At which biaxial strain in its plane does the mean nearest-neighbour distance of ZrVSe4 (single layer) come to 2.5946 Å, within 0.0020 Å? Calculations with PBE in VASP answer this. The data set covers 0, +1.2, +2.4 and +3.6 % and no intermediate settings.

The first run, at +1.2 %, gives 2.5820 Å.
So far the result is too low, and stretching a crystal usually moves its atoms apart. This points to +3.6 % as the next setting. It gives 2.5974 Å.
Results at +1.2 % and +3.6 % lie on either side of the target, so +2.4 %, lying between them, is next. It gives 2.5896 Å.
No setting meets the tolerance. The target of 2.5946 Å lies between the results for +2.4 % and +3.6 %, which are neighbouring settings, but neither is close enough. The closer one is +3.6 %, with 2.5974 Å. A straight line between the two results reaches the target at about +3.2 %.